Which of 13 crystals that contain antimony has a shear modulus of 50 GPa, within 1 GPa? We calculate the shear modulus with PBEsol in GPAW, one candidate at a time.

The mean nearest-neighbour distance of each candidate is known from earlier calculations and is listed in the table below.

| candidate | structure | mean nearest-neighbour distance (Å) |
|---|---|---|
| Na3Sb | P6_3/mmc | 3.10 |
| Al3BiSbAs | P3m1 | 2.58 |
| CsHgSb | P6_3/mmc | 3.21 |
| TaSbO5 | Pmc2_1 | 1.92 |
| LuPdSb | half-Heusler | 2.78 |
| GaBSbAs | Pmm2 | 2.28 |
| Na2Mg2SbP | P4mm | 2.80 |
| GaTlSb2 | P-4m2 | 2.72 |
| GaIn4Sb5 | Imm2 | 2.75 |
| NaLi5Sb2 | P3m1 | 2.76 |
| GaAlSb2 | R3m | 2.65 |
| ZnCdSn2Sb4 | I-4 | 2.70 |
| CuPtSb2 | P-3m1 | 2.67 |

Earlier results for crystals that contain antimony show that those with a larger mean nearest-neighbour distance mostly have a lower shear modulus, and we use this to guide the choice.

First, Al3BiSbAs is calculated, with a result of 28 GPa.

The result is too low. Going to a smaller mean nearest-neighbour distance leads us to GaBSbAs (mean nearest-neighbour distance 2.28 Å), with a result of 50 GPa.

The result is within the tolerance, so this is the crystal we were looking for.